**Search among films with (100) faces for a given minimum direct gap**

Using PBEsol in Quantum ESPRESSO, the minimum direct gap is calculated for candidates from 11 films with (100) faces in turn until one lies within 0.10 eV of 0.88 eV. For each candidate, the mean nearest-neighbour distance from earlier calculations is given below.

| candidate | crystal structure | film | mean nearest-neighbour distance (Å) |
|---|---|---|---|
| Cs2NbCuSe4(100) | Fddd | 5.7 Å | 2.66 |
| Pb4TeSe2S(100) | I4/mmm | 12.3 Å | 2.86 |
| VBS4(100) | I-4 | 5.1 Å | 1.98 |
| ZrSiO4(100) | I-4m2 | 3.7 Å | 1.76 |
| CdAg2SiTe4(100) | I-42m | 15.7 Å | 2.61 |
| LiGaO2(100) | Pna2_1 | 10.8 Å | 1.83 |
| GaInAs2(100) | Pmn2_1 | 8.3 Å | 2.49 |
| MgZnCdO3(100) | Imm2 | 5.0 Å | 1.95 |
| Sc2O3(100) | C2/m | 10.8 Å | 2.05 |
| TaNO(100) | P2_1/c | 4.9 Å | 1.95 |
| Sr4Sb2O(100) | I4/mmm | 9.9 Å | 2.81 |

The candidates are films with (100) faces. For such films with (100) faces, earlier results link a larger mean nearest-neighbour distance with a smaller minimum direct gap in most cases. The choice relies on this link.

For the first candidate, GaInAs2(100), the minimum direct gap comes out as 1.02 eV. To bring the value down, CdAg2SiTe4(100) is calculated next, with a larger mean nearest-neighbour distance of 2.61 Å. It yields 0.86 eV. This crystal is the one that was looked for, and the search ends here.